## A crystal with a chosen shear modulus among crystals that contain tantalum

The task is to find which of 17 crystals that contain tantalum has a shear modulus of 40.2 GPa, within 6.0 GPa. The shear modulus is calculated for one candidate at a time, with PET-OMAD-S in UPET.

Earlier calculations supply the formation energy. The table gives it for every candidate.

| candidate | structure | formation energy (eV/atom) |
|---|---|---|
| HfTaWN3 | P3m1 | -0.979 |
| Ta3VW2N6 | Pmm2 | -1.049 |
| TaV5CN5 | P3m1 | -1.082 |
| Ta5Mo | Cmmm | -0.064 |
| TaNb2WC2 | P3m1 | -0.463 |
| TaVC2 | P4/mmm | -0.556 |
| TaB2 | P6/mmm | -0.719 |
| TaW2MoP4 | Cm | -0.687 |
| Ta3Nb | P4/mmm | 0.001 |
| TaNb3BiAsP2 | Pm | -0.574 |
| HfTi2TaN4 | P3m1 | -1.740 |
| TaReWP3 | Cm | -0.578 |
| Ta2Nb2C3 | R3m | -0.620 |
| Ta4NbWC2N4 | Imm2 | -0.906 |
| Sc2Ta2Al3GaSi4 | C2 | -0.357 |
| Ta5P6 | P6_3/mcm | -0.627 |
| TiTaAl6 | Cmmm | -0.365 |

Earlier results cover crystals that contain tantalum. In them, a lower shear modulus usually accompanies a higher formation energy. That trend guides which candidate comes next.

A first calculation for TiTaAl6 gives 87.8 GPa. The result is too high. Next comes Ta3Nb, with a higher formation energy of 0.001 eV/atom. Its value is 22.4 GPa. The last two results define a straight line. It reaches the target at a formation energy of roughly -0.099 eV/atom. Ta5Mo, at -0.064 eV/atom, is the nearest remaining crystal. It yields 43.5 GPa. That is the crystal looked for. No further candidates are needed.